Which of 10 crystals that contain germanium reaches a bulk modulus of 259.9 GPa, within 7.0 GPa? PBEsol calculations in VASP test one candidate at a time. The table lists the volume per atom of each candidate, as known from earlier calculations.

| candidate | structure | volume per atom (Å³) |
|---|---|---|
| TiGe2SnO8 | Cmmm | 10.36 |
| CsNaGeF6 | F-43m | 16.96 |
| CaRh2Ge2 | I4/mmm | 17.56 |
| SrCuAuGe2 | I-4m2 | 19.52 |
| PtGe2 | fluorite | 17.98 |
| Ge2SiN4 | spinel | 9.39 |
| Ca3Ga3GeSn2H3 | R3 | 18.72 |
| MoSiGe | I4mm | 14.06 |
| MgHgGe2As4 | I-4 | 24.89 |
| BaGe2 | CdI2 type | 26.90 |

Earlier results for crystals that contain germanium show that a larger volume per atom mostly goes with a lower bulk modulus, which guides the choice.

First candidate: CsNaGeF6, with a bulk modulus of 29.6 GPa. Since the result falls short of the target, the next candidate is chosen with a smaller volume per atom. This is Ge2SiN4, with a volume per atom of 9.39 Å³, and its calculation yields 260.8 GPa. That matches the target of 259.9 GPa, so this is the crystal sought, found after two runs.